The question here is which share of S replaced by Se brings the lattice parameter b of Sb2S3 (single layer) to 10.083 Å, with a tolerance of 0.050 Å. The runs were done with MACE-MPA-0+D3(BJ) in MACE. The set of possible settings is limited to 0, 33.3, 50, 83.3 and 100 %.

The first run, at 50 %, gives 10.695 Å. The result lies too high. A single run shows no direction, so we add one at 100 %, giving 9.920 Å. From the last two runs, a linear estimate places the target at about 89 %. At 83.3 %, the nearest available setting, we obtain 10.072 Å. This result is close enough to 10.083 Å, so we stop here.